Which of 11 crystals of 5 elements has a longitudinal speed of sound of 3.30 km/s, within 0.10 km/s? To find out, we calculate the longitudinal speed of sound with PET-OMAD-S in UPET 0.3.1, one candidate at a time.

The table below collects the mean nearest-neighbour distance of each candidate, taken from earlier calculations.

| candidate | structure | mean nearest-neighbour distance (Å) |
|---|---|---|
| Cd3Hg3TeSe2S3 | P31m | 2.5740 |
| TiTa2WSi4Ge4 | C222 | 2.5667 |
| AlAgSiTeSe3 | P1 | 2.3972 |
| TaNbWMoAs8 | Cm | 2.5632 |
| Al2B4Sb2As3P | Cm | 2.1629 |
| CdCu2SnTeSe3 | Aem2 | 2.4671 |
| Ga4In2Sb3AsP2 | P1 | 2.4663 |
| ZnCuAgSnTe4 | Ama2 | 2.6021 |
| ScInCu2W4O16 | C2 | 1.8944 |
| Ti2WMoCN | Imm2 | 2.0353 |
| Ag2HgSnTe3S | Cc | 2.5988 |

Previous results give us a rule of thumb for crystals of 5 elements. When their mean nearest-neighbour distance is larger, their longitudinal speed of sound is mostly lower, and this guides the choice.

1. The first candidate is Ag2HgSnTe3S, with a longitudinal speed of sound of 3.05 km/s.
2. That is too low, so the next pick has a smaller mean nearest-neighbour distance: TaNbWMoAs8, at 2.5632 Å. It gives 5.14 km/s.
3. The result is above the target, so we turn to a crystal with a larger mean nearest-neighbour distance, namely Cd3Hg3TeSe2S3 (2.5740 Å), which gives 3.26 km/s.

This is the crystal we were looking for.